**Adjusting biaxial strain in the (001) plane to bring RbBr (CsCl type) to a target minimum direct gap**

Aim of these runs: find the biaxial strain in the (001) plane at which the minimum direct gap of RbBr (CsCl type) comes to 4.141 eV within 0.010 eV. Method: LDA, program: Quantum ESPRESSO. I can only run the calculations at -2, -1, 0, +1 and +2 %.

At 0 % the first run gives 4.265 eV. Too high, and the direction is unknown after one run. Second run at +2 %: 4.023 eV.

Drawing a straight line through the last two results, I expect the target near +1.0 %. I run the closest setting, +1 %, and get 4.145 eV. Close enough to 4.141 eV. I stop the search after three runs.